Calculations with PET-OMat-S in UPET were used to find the pressure giving NiCu4Ag2 (I4mm) a lattice parameter c of 22.424 Å, within 0.040 Å. The set of settings was fixed in advance at 0, 4, 8, 12 and 16 GPa, so runs could be made at these values only.

The search began at 0 GPa, which gave 23.198 Å. The result up to this point was too high, and pressure usually shortens the lattice parameters. The search therefore went on with 8 GPa, which gave 22.782 Å. A straight line through the last two runs reached the target at about 14.9 GPa. The nearest setting available, 16 GPa, gave 22.425 Å. This was within the tolerance, and the search ended after three runs.

The runs were made in the following order.

| pressure (GPa) | c (Å) |
|---|---|
| 0 | 23.198 |
| 8 | 22.782 |
| 16 | 22.425 |